For HfRh3 (Cu3Au type), we look for the pressure that gives a density of 14.138 g/cm³, accepting a deviation of 0.050 g/cm³. The runs are done with GPAW 26.7.0 at the PBEsol level. The runs can only be carried out at the following settings: 0, 5, 10, 15 and 20 GPa.

The first run, at 0 GPa, gives 13.605 g/cm³.

Known from physics: pressure raises the density. With the current value too low, the search moves to 5 GPa and obtains 13.873 g/cm³.

The last two runs, joined by a straight line, point to roughly 9.9 GPa. At 10 GPa, the nearest setting available, the result is 14.124 g/cm³.

That is close enough to the target, and no further run is needed.